The density of Ca2SiO4 (I4/mmm) is to reach 3.771 g/cm³, within 0.007 g/cm³, by a suitable choice of biaxial strain in the (100) plane. Calculations with PBE0 in the unnamed plane-wave code find it. Only the settings -1, 0, +1 and +2 % can be used for runs.

Start at 0 %: the result is 3.869 g/cm³. Because stretching a crystal usually lowers its density, a result that is too high calls for +2 % next. It gives 3.769 g/cm³.

The result meets the target 3.771 g/cm³ within the tolerance, so no further run is needed. By interpolating between runs, the value 3.771 g/cm³ itself falls at about +1.96 %.